# A screen of crystals of three elements for a chosen transverse speed of sound

We screened 17 crystals of three elements for a transverse speed of sound of 1.585 km/s, within 0.100 km/s, by calculating one candidate at a time with PET-OMat-S in UPET 0.3.1. For each candidate, the volume per atom had been obtained in earlier calculations. These values are shown below.

| candidate | structure | volume per atom (Å³) |
|---|---|---|
| AlIn3Ni2 | Cmmm | 18.9 |
| HfNbAs4 | Cm | 19.4 |
| TaCo2Ni | Pmm2 | 12.5 |
| TiTaMo2 | P4/mmm | 16.4 |
| Al4PN3 | R3m | 12.6 |
| Cd2HgS3 | P3m1 | 26.4 |
| MgPt2W | P4/mmm | 15.7 |
| AlCo2Cu2 | Imm2 | 11.8 |
| NbAl3Ni2 | P4/mmm | 13.6 |
| LaZnSi | P6_3/mmc | 22.6 |
| WSBr | F-43m | 21.5 |
| TiTa2Mo3 | P4/mmm | 16.5 |
| Zr3Si3N8 | R3 | 12.0 |
| ZnGeAs2 | I-42d | 23.6 |
| Ni4IrSi10 | Immm | 13.8 |
| VCrN2 | Pmm2 | 8.3 |
| ScMn3S4 | Pm-3m | 17.1 |

The selection relied on a trend observed earlier for crystals of three elements: where the volume per atom was larger, the transverse speed of sound was mostly lower. We began with AlCo2Cu2, which gave 2.768 km/s. This result was too high, so a crystal with a larger volume per atom was taken next: TiTa2Mo3, with 16.5 Å³, gave 1.579 km/s. This crystal was accordingly the one sought, and no further candidates were examined after two runs.